## Target net spin moment per atom: a search over crystals of space group Immm

We searched 8 crystals of space group Immm for a net spin moment per atom of 2.13 μB within 0.06 μB, calculating one candidate at a time with PBEsol in FLEUR. These calculations use structures relaxed with PBE. From earlier calculations, the candidates have the following densities of states near the Fermi level:

| candidate | DOS within 0.2 eV of the Fermi level (states/eV per atom) |
|---|---|
| Ni2Pd | 1.706 |
| Ni4Pd | 1.722 |
| Mn2Fe3 | 1.803 |
| Co4Pd | 1.111 |
| MnFeCo2 | 1.058 |
| Mn2Ru3 | 1.189 |
| Ni2Pt | 1.542 |
| Mn2Pt | 1.034 |

For crystals of space group Immm, earlier results mostly pair a higher density of states near the Fermi level with a smaller net spin moment per atom, and this guides the search.

First up is Mn2Fe3: 0.24 μB. Below the target, hence MnFeCo2 next, whose density of states near the Fermi level of 1.058 states/eV per atom is lower. Result: 2.14 μB. The result is within tolerance, so this is the crystal sought, and the search ends after two runs.